Using VASP with PBE, the minimum optical phonon frequency is calculated for one of 11 elemental crystals after another, until one comes within 3.00 cm⁻¹ of 129.79 cm⁻¹. Here are the candidates together with their bulk modulus, as found in earlier calculations.

```json
[
  {"candidate": "Al (P6_3/mmc)", "bulk modulus (GPa)": 77.58},
  {"candidate": "Si (I4_1/amd)", "bulk modulus (GPa)": 108.15},
  {"candidate": "Zr (P6/mmm)", "bulk modulus (GPa)": 95.54},
  {"candidate": "Te (P3_221)", "bulk modulus (GPa)": 20.74},
  {"candidate": "Ti (P6/mmm)", "bulk modulus (GPa)": 112.07},
  {"candidate": "Ge (P4_32_12)", "bulk modulus (GPa)": 52.94},
  {"candidate": "Pd (hcp)", "bulk modulus (GPa)": 166.42},
  {"candidate": "Os (hcp)", "bulk modulus (GPa)": 407.74},
  {"candidate": "S (P3_121)", "bulk modulus (GPa)": 6.21},
  {"candidate": "Ni (hcp)", "bulk modulus (GPa)": 195.89},
  {"candidate": "Ti (hcp)", "bulk modulus (GPa)": 111.99}
]
```

Among elemental crystals, a higher bulk modulus has mostly gone with a higher minimum optical phonon frequency in earlier results. That is a useful guide for picking the next candidate.

1. The search starts with Zr, which gives 70.92 cm⁻¹.
2. That is below the target. Next comes Pd, with a higher bulk modulus of 166.42 GPa, and it gives 66.18 cm⁻¹.
3. This does not follow the rule of thumb: Pd moves away from the target. Other factors besides the bulk modulus play a part, so more candidates are tried. Since the result is below the target, a crystal with a higher bulk modulus comes next. Os, at 407.74 GPa, gives 161.55 cm⁻¹.
4. Too high. Moving to a lower bulk modulus, the next choice is Ni (195.89 GPa), which yields 131.12 cm⁻¹.

Ni comes in at 131.12 cm⁻¹, which meets the target.